Searching crystals that contain lead for a target minimum direct gap

The task is to find which of 14 crystals that contain lead has a minimum direct gap of 3.451 eV, within 0.100 eV. The minimum direct gap is computed with HSE06 in the unnamed code, one candidate at a time. The table below lists the mean nearest-neighbour distance of each candidate, taken from earlier calculations.

```
candidate,mean nearest-neighbour distance (Å)
PbTiO3 (P4mm),1.97
BaTi2PbO6 (Pmm2),2.01
SnPb4TeSe4 (R3m),3.08
PbTe (rock salt),3.26
Pb2SeS (P4/mmm),3.04
Pb6Te3SeS2 (Pmmm),3.13
PbF2 (Pnma),2.40
SiPbO3 (cubic perovskite),2.00
PbS (rock salt),2.98
SrPbO3 (I4/mcm),2.23
TiPbSe3 (P4mm),2.51
ZrSnPb2O6 (Pmm2),2.10
TiPbS3 (P4mm),2.39
ZrAl2PbO6 (R32),1.97
```

In earlier results for crystals that contain lead, candidates with a larger mean nearest-neighbour distance mostly showed a smaller minimum direct gap. That trend guides the selection here.

1. First up is Pb6Te3SeS2, with a calculated minimum direct gap of 0.433 eV.
2. Since the value is too low, the next choice is TiPbS3, whose mean nearest-neighbour distance of 2.39 Å is smaller. It yields 1.334 eV.
3. That is below the target, so the next candidate should have a smaller mean nearest-neighbour distance: PbTiO3, whose mean nearest-neighbour distance is 1.97 Å. It gives 3.962 eV.
4. The last two results, joined by a straight line, indicate a mean nearest-neighbour distance of about 2.05 Å. The next candidate is therefore BaTi2PbO6, whose mean nearest-neighbour distance of 2.01 Å is closest, and the calculation gives 3.406 eV.

That result is within the tolerance, so this crystal is the one sought.